For AlB2P3 (Cmcm), the pressure is sought at which the lattice parameter a equals 3.361 Å, within 0.001 Å. Calculations with rev-vdW-DF2, carried out in VASP, provide the answer. The available settings are restricted to 0, 1, 2 and 3 GPa, and no intermediate values can be computed.

A first calculation at 0 GPa yields 3.384 Å. At this stage the result is too high. It is known that pressure usually shortens the lattice parameters, and the search therefore moves to 1 GPa, where the value is 3.376 Å. A linear estimate from the last two results places the target near 2.9 GPa. The run is therefore made at 3 GPa, the closest setting available, and yields 3.361 Å. It agrees with the target of 3.361 Å within the tolerance, which concludes the search.